Which of these 10 films that contain lithium reaches an ionisation energy of 4.253 eV, to within 0.100 eV? To find out, we run PBEsol calculations in GPAW 26.7.0, one crystal after another.

The table below lists the band gap of each candidate, taken from earlier calculations.

```json
[
  {"candidate": "LiInS2(11-20)", "crystal structure": "R3m", "film": "3.8 Å", "band gap (eV)": 3.0},
  {"candidate": "LiSbBr2F2(100)", "crystal structure": "Pmn2_1", "film": "3.9 Å", "band gap (eV)": 3.1},
  {"candidate": "Li2AlAuAs2(11-20)", "crystal structure": "R3m", "film": "8.5 Å", "band gap (eV)": 0.6},
  {"candidate": "LiH(110)", "crystal structure": "rock salt", "film": "12.6 Å", "band gap (eV)": 2.7},
  {"candidate": "LiZn2AgP2(110)", "crystal structure": "–", "film": "8 Å, Ag at the surface", "band gap (eV)": 0.4},
  {"candidate": "NaLi5P2(11-20)", "crystal structure": "P3m1", "film": "10.8 Å", "band gap (eV)": 1.1},
  {"candidate": "CaLi4MgSi2(11-20)", "crystal structure": "R3m", "film": "4.5 Å", "band gap (eV)": 0.2},
  {"candidate": "Li3Sb(110)", "crystal structure": "Fm-3m", "film": "11.5 Å", "band gap (eV)": 0.9},
  {"candidate": "Li2AgCl3(010)", "crystal structure": "Immm", "film": "10.5 Å", "band gap (eV)": 3.0},
  {"candidate": "Li2Se(111)", "crystal structure": "antifluorite", "film": "6.9 Å", "band gap (eV)": 3.2}
]
```

Among films that contain lithium, a larger band gap has mostly gone with a higher ionisation energy in earlier results, and the search uses this to choose candidates.

Our first calculation is for Li2Se(111), with a result of 4.648 eV.

We need to come down, so we try LiH(110), whose band gap of 2.7 eV is smaller. The calculation gives 4.188 eV.

That matches 4.253 eV within the tolerance, so this crystal is the one, found after two runs.